Determination of the biaxial strain in the (0001) plane at which SrMg2N2 (P-3m1) attains a target maximum zone-centre phonon frequency without LO shift

For SrMg2N2 (P-3m1), the biaxial strain in the (0001) plane giving a maximum zone-centre phonon frequency without LO shift of 493.7 cm⁻¹, with a tolerance of 0.9 cm⁻¹, was searched for. The calculations were carried out at the PBE level using Quantum ESPRESSO. Calculations can be performed only at the following settings: -3.6, -2.4, -1.2 and 0 %.

Initially, −1.2 % was used, and 480.4 cm⁻¹ was obtained.

With the value below the target and only one run available, a second point was required. At −3.6 %, 493.1 cm⁻¹ was obtained. The target of 493.7 cm⁻¹ is thus met within the tolerance, and the search is ended after two runs.